The aim is to find, among 9 crystals of space group Pnnm, a crystal with a density of 4.17 g/cm³, to within 0.20 g/cm³. Each candidate is calculated in turn with r2SCAN in VASP.

The table shows the mean atomic mass, which is known for all candidates.

| candidate | mean atomic mass (u) |
|---|---|
| FeTe2 | 104 |
| InS | 73 |
| CuAuSn2 | 124 |
| FeSe2 | 71 |
| RuS2 | 55 |
| Pd2Si | 80 |
| MgGe2B2 | 38 |
| FeS2 | 40 |
| RuP2 | 54 |

I rely on a trend from earlier results for crystals of space group Pnnm: those whose mean atomic mass is higher mostly have a density that is higher.

Starting with FeSe2, I obtain 7.20 g/cm³. Above the target, so the next candidate should have a lower mean atomic mass. FeS2, at 40 u, gives 4.93 g/cm³. Too high. I pick MgGe2B2, with a lower mean atomic mass of 38 u, and get 4.09 g/cm³. That puts it within the tolerance of the target, so this is the crystal sought, found after three runs.